Which share of S replaced by Sb gives GeS (sheet) a maximum gap near the Fermi level of 0.4 eV, within 0.1 eV? Each run is a PBE calculation in the unnamed plane-wave code. Runs are limited to 0, 6.25, 12.5 and 25 %.

The first run, at 0 %, gives 1.8 eV. The first run used a setting at one end of the available range, and its value came out too high. Only settings on one side remain, so the next run uses 12.5 %. It gives 0.8 eV. The last step moved toward the target but fell short, so 25 % is next. It gives 0.4 eV. This is within the tolerance, so the search ends.

The table gives every run in the order it was carried out.

```
share replaced (%)  max. gap near the Fermi level (eV)
0                                                  1.8
12.5                                               0.8
25                                                 0.4
```